Si2GeSn3N8 (Cm): finding the pressure that gives the wanted lattice parameter b

We calculate the lattice parameter b of Si2GeSn3N8 (Cm) with PBEsol in the unnamed plane-wave code at several values of the pressure, and stop when it reaches 5.989 Å within 0.008 Å. We restrict the search to 0, 2.5, 5 and 10 GPa, since the setup allows runs at these settings only.

The first run, at 0 GPa, gives 6.059 Å.

The last run leaves the value too high. It is known that pressure usually shortens the lattice parameters. Accordingly, the next run takes 5 GPa, giving 6.014 Å.

A straight line through the last two runs reaches the target at about 7.8 GPa. The nearest available setting is 10 GPa, and it gives 5.974 Å.

Between 5 GPa and 10 GPa, which sit next to each other among the available settings, the result crosses 5.989 Å without either run landing within the tolerance. The search reports 10 GPa as the closest, at 5.974 Å. Linear interpolation gives about 8.1 GPa.

All runs so far appear in the following table in the order in which they were made.

```
pressure (GPa)  b (Å)
0               6.059
5               6.014
10              5.974
```